Tuning the gap between filled and empty levels of SiGeN2O (P2_1) by share of N replaced by S

The aim is to find the share of N replaced by S at which SiGeN2O (P2_1) has a gap between filled and empty levels of 0.302 eV, to within 0.040 eV. Calculations were carried out with PBEsol in Quantum ESPRESSO. Results can be obtained at 0, 8.33, 12.5 and 25 %, but not at intermediate or further settings.

The value obtained at 0 %, the starting point, is 3.789 eV. With the first run at the outermost setting and its value too high, only settings on the opposite side are left to consider. The next run, at 8.33 %, gives 0.410 eV.

Since the last change was in the correct direction but insufficient, 12.5 % is tried next and yields 0.303 eV. The tolerance is satisfied with this run, which concludes the search after three runs.